At which biaxial strain in the (010) plane does the density of Sr3ZrSn2O9 (Cmmm) reach 6.034 g/cm³, within 0.020 g/cm³? Calculations with rigid-ion Morse in LAMMPS answer this. Only -2, -1, 0, +1 and +2 % are possible as settings for the runs.

The first run, at 0 %, gives 5.908 g/cm³. The current result is too low, and stretching a crystal usually lowers its density. The search therefore continues with -2 %, which gives 6.062 g/cm³. The target lies between the results at -2 % and 0 %, so the next run is at -1 %, between them. It gives 5.985 g/cm³. The target of 6.034 g/cm³ lies between the results for -2 % and -1 %, which are neighbouring settings. Neither result is within the tolerance. The closer one is -2 %, with 6.062 g/cm³. A straight line between the two results reaches the target at about -1.6 %.

The table below lists every run described above, in the order in which it was made.

```
strain (%),density (g/cm³)
0,5.908
-2,6.062
-1,5.985
```